Task: find which of 11 crystals of space group P-3m1 that contain molybdenum has an elastic constant C12 of 169.99 GPa, within 4.00 GPa. The elastic constant C12 is calculated for one candidate at a time with PBEsol in the unnamed plane-wave code. The following volumes per atom come from earlier calculations on the candidates.

| candidate | volume per atom (Å³) |
|---|---|
| VMo3N4 | 9.49 |
| WMoN2 | 9.86 |
| TiMo3N4 | 9.71 |
| NbMo2 | 15.95 |
| ZrMoN2 | 10.84 |
| Ti3Al2Mo | 15.62 |
| Ta2MoC3 | 10.68 |
| Ti3Mo3P4C2 | 13.01 |
| TaMo2C2N | 10.37 |
| HfMo2C3 | 10.75 |
| TiAlMoC | 13.28 |

Among crystals of space group P-3m1 that contain molybdenum, earlier results show that a larger volume per atom mostly goes with a lower elastic constant C12. This guides the choice of candidates.

1. First, VMo3N4 is calculated. Its elastic constant C12 is 208.82 GPa.
2. Since the value is too high, the next candidate is HfMo2C3, whose volume per atom is larger (10.75 Å³). Result: 168.28 GPa.

This is the crystal being looked for. The search ends after two runs.